We search for the strain along [110] under uniaxial stress at which the uniaxial stress of CuRh2O4 (spinel) reaches 2.027 GPa within 0.200 GPa, computing each run with PET-OMat-S in UPET. The setup permits runs at -1.5, -0.75, +0.75 and +1.5 %. No intermediate or further settings enter the calculation.

We start at -0.75 % and obtain -0.786 GPa.

The current value is too low. Since more stretching needs more tensile stress, the search moves to +1.5 %, which gives 1.989 GPa. This is close enough to the target of 2.027 GPa, and the protocol ends after two runs.